### Picking out one of the crystals that contain indium by its mean nearest-neighbour distance

Here 12 crystals that contain indium are screened for a mean nearest-neighbour distance of 2.711 Å, with a tolerance of 0.020 Å, by calculating one candidate after the other with vdW-DF-cx in SIESTA 5.4.2. The mean atomic mass, known beforehand for all candidates, is given in the table below.

| candidate | structure | mean atomic mass (u) |
|---|---|---|
| In4SiPb | R3m | 116 |
| InCuF4 | R-3m | 42 |
| Na5InS4 | P2_1/m | 36 |
| In4AsP3 | P-43m | 78 |
| Sc2AlInN4 | P4/mmm | 36 |
| Na5In3O4 | C2/m | 44 |
| InAuSe2 | R3m | 117 |
| Al2In4Sb2AsP3 | Cm | 77 |
| LiIn2Rh | Heusler | 85 |
| In2SeS | P-6m2 | 85 |
| GaInTe2 | P-6m2 | 110 |
| InS | P6_3/mmc | 73 |

In earlier results for crystals that contain indium, those with a higher mean atomic mass have mostly had a larger mean nearest-neighbour distance as well, and this guides the choice here. First up is Na5InS4, with a result of 2.659 Å. The result is too low, so a crystal whose mean atomic mass is higher comes next. That is InCuF4 (42 u), which gives 2.217 Å. For InCuF4 the value went the wrong way despite the rule of thumb, which shows that the mean atomic mass alone does not decide the outcome. Even so, the search goes on. As the result lies below the target, the search continues with GaInTe2, where the mean atomic mass is higher at 110 u, and obtains 2.706 Å. That does it: GaInTe2 gives 2.706 Å, found in three runs.